Finding the pressure at which Zr3Hf2O10 (R-3m) reaches a given band gap

Which pressure gives Zr3Hf2O10 (R-3m) a band gap of 3.516 eV, within 0.006 eV? Runs with PBE in CP2K 2026.2 settle the question. Calculations are available only at the following settings: 0, 2.5, 5, 7.5 and 10 GPa.

The search begins at 0 GPa, with a result of 3.456 eV.

A value that is too low at an extreme setting leaves one direction open. The search moves to 5 GPa, which gives 3.514 eV.

The value falls inside the tolerance around the target, 3.516 eV, and the search ends.